The aim here is to find the biaxial strain in the (001) plane that gives Li3Ag3Sn2 (Pmm2) a volume per atom of 18.171 Å³ within 0.040 Å³. All calculations were done with r2SCAN in the unnamed plane-wave code. Only -2, -1, 0, +1 and +2 % can be used as settings.

I started at 0 %, which gives 17.962 Å³. At this point the result was too low. It is known that stretching a crystal usually gives it more volume, so the next run used +1 % and gave 18.160 Å³. This falls within the tolerance, which ends the search after two runs.